### Data on crystals of space group P-6m2 that contain nitrogen: selection by minimum direct gap

A crystal with a minimum direct gap of 0.88 eV, to within 0.06 eV, is to be found among 16 crystals of space group P-6m2 that contain nitrogen. Each candidate is calculated in turn with PBE in VASP 6.6.1.

The mean nearest-neighbour distance of each candidate, known from earlier calculations, is listed in the following table.

| candidate | mean nearest-neighbour distance (Å) |
|---|---|
| Sc3GaN4 | 2.1172 |
| HfInN2F | 2.1376 |
| La2ZrS2N2 | 2.5148 |
| Y2ZrS2N2 | 2.4608 |
| Sc5GaN6 | 2.1315 |
| ScGa3N4 | 2.0098 |
| Sc3AlN4 | 2.1081 |
| La2HfN2O2 | 2.2846 |
| Sc3InN4 | 2.1620 |
| GaAlN2 | 1.9173 |
| Ga3InN4 | 2.0137 |
| AlBN2 | 1.6730 |
| LaBe2N2Cl | 2.0629 |
| HfGaN2F | 1.9872 |
| Al3InN4 | 1.9982 |
| Sc2GaN3 | 2.1011 |

For crystals of space group P-6m2 that contain nitrogen, earlier results indicate that the minimum direct gap mostly falls as the mean nearest-neighbour distance rises. Candidates were therefore chosen on this basis.

1. Sc3AlN4 is calculated first. A minimum direct gap of 1.70 eV is obtained.
2. A crystal with a larger mean nearest-neighbour distance is required, as the last value is too high. La2HfN2O2, whose mean nearest-neighbour distance is 2.2846 Å, yields 1.49 eV.
3. With the result too high, Y2ZrS2N2 is taken next, as its mean nearest-neighbour distance of 2.4608 Å is larger. It gives 0.90 eV.

The target of 0.88 eV is matched within the tolerance by this crystal, and the search was closed after three runs.